We want to find the biaxial strain in the (111) plane at which Cs2AgSbCl6 (Fm-3m) has a density of 3.930 g/cm³, allowing 0.008 g/cm³ either way. Each run is a calculation with PBEsol in VASP. Runs are available at 0, +1.2, +2.4 and +3.6 % and at no other settings.

A first calculation at 0 % yields 3.987 g/cm³. A value that is too high can be corrected with some basic physics: stretching a crystal usually lowers its density. So we move to +1.2 %. This gives 3.948 g/cm³. Since the last step helped but fell short, the next run is at +2.4 %, further along. It gives 3.908 g/cm³. The search ends without a match. The settings +1.2 % and +2.4 % sit next to each other, and the target of 3.930 g/cm³ falls between their results, yet both miss the tolerance. Of the two, +1.2 % comes closest with 3.948 g/cm³. If we draw a straight line between the two results, it meets the target at roughly +1.7 %.

The table below lists every run described above, in the order in which it was made.

| strain (%) | density (g/cm³) |
|---|---|
| 0 | 3.987 |
| 1.2 | 3.948 |
| 2.4 | 3.908 |